Calculations with LAK in VASP 6.6.1 were made to find at which strain along the line at right angles to a shortest lattice vector under uniaxial stress the ionisation energy of WMoS4 (single layer) would come to 5.971 eV, with a tolerance of 0.006 eV. The calculations started from structures that had already been relaxed with PBE. Calculations could be performed at 0, +1.5, +3 and +4.5 %, and at these settings alone.

The value obtained in the first run, at +4.5 %, was 5.951 eV. A value that was too low came from the first run, which had used the outermost setting. This left settings on a single side, and the run with +1.5 % that came next gave 6.021 eV. A linear estimate from the last two runs placed the target near +3.6 %. The run was made at the nearest available setting, +3 %, and gave 5.983 eV. Neither of the neighbouring settings +3 % and +4.5 % gave a result within the tolerance, although the target of 5.971 eV lay between them. Of the two, +3 % was closer, with 5.983 eV. By a straight line between the results, the target corresponded to about +3.6 %.